### Solution: picking one of the crystals that contain boron with a set transverse speed of sound

Sought is a crystal among 12 crystals that contain boron whose transverse speed of sound lies within 0.20 km/s of 5.86 km/s. Calculations use PBEsol in VASP 6.6.1, one candidate after another.

From earlier calculations, the candidates have the volumes per atom shown in the table.

```
candidate  structure  volume per atom (Å³)
AlB2Sb3        I-4m2                 21.39
GaB2P3          Imm2                 13.98
AlB2P3         I-4m2                 14.21
HfB        rock salt                 13.75
Y3ScB8        P6/mmm                 11.36
In3BP4         P-43m                 21.17
B4PN3             Pm                  7.26
AlB2As3        I-4m2                 16.46
MgSc3B8       P6/mmm                  9.76
CuBSe2         I-42d                 16.61
GaB2Sb3         P3m1                 21.00
CeRh3B         Pm-3m                 14.58
```

For crystals that contain boron, earlier results suggest that a larger volume per atom mostly comes with a lower transverse speed of sound. The candidates are picked with this in mind. The first candidate is MgSc3B8, with a transverse speed of sound of 7.23 km/s. Since the value is too high, the search moves to a larger volume per atom. The choice is HfB (13.75 Å³), which gives 2.84 km/s. A straight line through the last two results puts the target at a volume per atom of about 11.01 Å³. Of the crystals left, Y3ScB8 comes nearest (11.36 Å³) and gives 5.84 km/s. Match found. The search is complete after three runs.